Worked example: searching films with (100) faces that contain carbon for a target electron affinity

We are looking for an electron affinity of 3.82 eV, within 0.10 eV, among 10 films with (100) faces that contain carbon. The electron affinity is calculated for one crystal at a time, with r2SCAN in the unnamed plane-wave code.

Earlier calculations give the band gap for each candidate, as listed here.

```
candidate       crystal structure             film  band gap (eV)
HfSi4C5(100)                  I-4            7.1 Å            0.2
SiC(100)                     C2/m           14.9 Å            0.8
CsCSN(100)                   Pnma            4.1 Å            4.9
CO2(100)                 P4_12_12            8.0 Å            5.6
Si5C(100)                   I-4m2  7.1 Å, H-capped            0.4
SrB2C2(100)                I4/mcm           10.8 Å            1.4
GeSn2C(100)                Pmn2_1            3.9 Å            1.0
LaBC(100)                    I4mm            9.9 Å            0.7
Si2Ge3C(100)                 Imm2            3.6 Å            1.0
Si2GeSnC2(100)              I-4m2            3.5 Å            0.5
```

For films with (100) faces that contain carbon, earlier results show the band gap and the electron affinity mostly moving in opposite directions, so a larger band gap suggests a smaller electron affinity. That guides our choice.

First up is Si2GeSnC2(100), with a result of 3.60 eV.

This is too low, so a crystal with a smaller band gap is chosen next: HfSi4C5(100), with a band gap of 0.2 eV. It gives 5.09 eV.

That's above the target. Next is Si5C(100), whose band gap is larger at 0.4 eV, and it gives 3.84 eV.

The result is close enough, so the search can stop here with this crystal.